**Search over biaxial strain in the (010) plane for a set volume per atom of TiSi (Pnma)**

Target: a volume per atom of 14.8 Å³ for TiSi (Pnma), within 0.1 Å³. To get there, the biaxial strain in the (010) plane is changed and each run is calculated in VASP with PBEsol. Runs can be done only at -1.5, 0, +1.5 and +3 %.

Run 1, at 0 %, yields 14.5 Å³. Current value too low. As stretching a crystal usually gives it more volume, +1.5 % is the setting to try now. It gives 14.8 Å³. That is within the tolerance of the target, so the search stops here.